The share of As replaced by P that gives AlAs (zinc blende) a chosen volume per atom

Here, PBE calculations in GPAW 26.7.0 locate the share of As replaced by P that gives AlAs (zinc blende) a volume per atom of 22.9 Å³ to within 0.1 Å³. Only the settings 0, 25, 50, 75 and 100 % are available for this search.

A first run at 0 % returns 23.6 Å³. The first result, from a setting at the end of the range, lies above the target. The remaining settings all lie on one side, and the search picks 25 % from them. This run returns 22.9 Å³. This lies within the tolerance, so the search stops here.